We seek, among 9 crystals of space group C2/m that contain iridium, a crystal with a minimum optical phonon frequency of 24.13 cm⁻¹. A deviation of 3.00 cm⁻¹ is accepted. Each candidate is calculated separately with SevenNet-0, using SevenNet. Earlier calculations give the volume per atom for every candidate. The following table lists them.

| candidate | volume per atom (Å³) |
|---|---|
| Cu5Ir | 12.38 |
| HfNbIr2O8 | 11.85 |
| Sr4IrRuO8 | 14.21 |
| Co3NiIr2 | 12.16 |
| Co5Ir | 11.46 |
| Al3CoIr2 | 13.15 |
| Sr4IrSbO8 | 15.03 |
| Cd8Ni3Ir3 | 17.73 |
| Y3Ga2Ir2Sb2 | 21.43 |

The choice is guided by a trend. For crystals of space group C2/m that contain iridium, those with a larger volume per atom mostly show a lower minimum optical phonon frequency.

The starting candidate is HfNbIr2O8. The value obtained is 60.67 cm⁻¹. The result lies above the target. We therefore turn to a crystal with a larger volume per atom: Sr4IrSbO8, at 15.03 Å³. Its value is 61.62 cm⁻¹. The result for Sr4IrSbO8 moved away from the target, against the rule of thumb. The volume per atom is not all that counts. The search continues. Since the value is too high, Y3Ga2Ir2Sb2 follows, its volume per atom being larger at 21.43 Å³. It yields 21.39 cm⁻¹. With this result the target is met. The search ends here.